### Share of In replaced by Ga required for a target heat capacity at 300 K of InN (wurtzite)

At which share of In replaced by Ga does the heat capacity at 300 K of InN (wurtzite) reach 19.57 J/(K·mol of atoms), within 0.10 J/(K·mol of atoms)? Calculations with r2SCAN in VASP answer this. The choice of setting is restricted to 0, 25, 50, 75 and 100 %.

The first run, at 50 %, gives 18.70 J/(K·mol of atoms).

This is too low, and one run does not show which way to go, so a second run follows at 75 %. It gives 18.19 J/(K·mol of atoms).

A linear estimate from the last two runs puts the target near 7 %. The closest setting available is 0 %, which gives 19.52 J/(K·mol of atoms).

This meets the target within the tolerance, and no further runs are needed.

All runs described above, in order of execution:

| share replaced (%) | isobaric heat capacity at 300 K (J/(K·mol of atoms)) |
|---|---|
| 50 | 18.70 |
| 75 | 18.19 |
| 0 | 19.52 |